Here we look for a biaxial strain in the (11-20) plane that brings the mean nearest-neighbour distance of SiGe (P-3m1) to 2.4007 Å. The tolerance is 0.0010 Å. The runs use Tersoff in LAMMPS 22 Jul 2025. Pick from 0, +0.8, +1.6 and +2.4 %. Those are the only settings we can run.

First run: at 0 %, we get 2.3907 Å. With the value too low, we look to what we know: stretching a crystal usually moves its atoms apart. This points to +1.6 %, which gives 2.4096 Å. Draw a straight line through the last two results. It hits the target near +0.85 %. We run at +0.8 %, the closest setting we have, and get 2.4001 Å. That falls within the tolerance. We are done after three runs.